Share of As replaced by Sb as a control on the volume per atom of InAs (zinc blende)

We ask at which share of As replaced by Sb the volume per atom of InAs (zinc blende) reaches 29.636 Å³, within 0.300 Å³, and answer with PBE calculations in VASP 6.6.1. Runs are available at 0, 25, 50, 75 and 100 % and at no other setting.

We start at 25 % and obtain 31.318 Å³.

The value lies above the target. With only one run, the direction is unclear, so a second run at 75 % follows and gives 34.764 Å³.

The last two runs define a straight line that hits the target at about 1 %. We calculate at the nearest available setting, 0 %, which gives 29.653 Å³.

That meets the target of 29.636 Å³ within the tolerance, and the search stops after three runs.